# Setting the in-plane stress of SiC (I-4m2) by adjusting the biaxial strain in the (001) plane

The in-plane stress of SiC (I-4m2) depends on the biaxial strain in the (001) plane, and the task is to find the setting at which it equals −5.85 GPa within 0.50 GPa. All calculations use PBE+D3(BJ)-ATM in the unnamed code. For this question, the available settings are -2, -1, +1 and +2 %. Runs at any setting in between cannot be made.

At +2 %, the first run gives a value of 3.29 GPa.

So far the value is too high. Since more stretching needs more tensile stress, the next setting should lie on the side that corrects this, and −1 % was chosen. It gave −2.82 GPa.

A linear estimate from the last two points puts the target at roughly −2.5 %. The next run is therefore made at −2 %, the nearest available setting, and gives −5.81 GPa.

This is within the tolerance, and the search ends here after three runs.

The runs discussed so far are summarised in the table below, which keeps the order in which they were performed.

| strain (%) | in-plane stress (GPa) |
|---|---|
| 2 | 3.29 |
| −1 | −2.82 |
| −2 | −5.81 |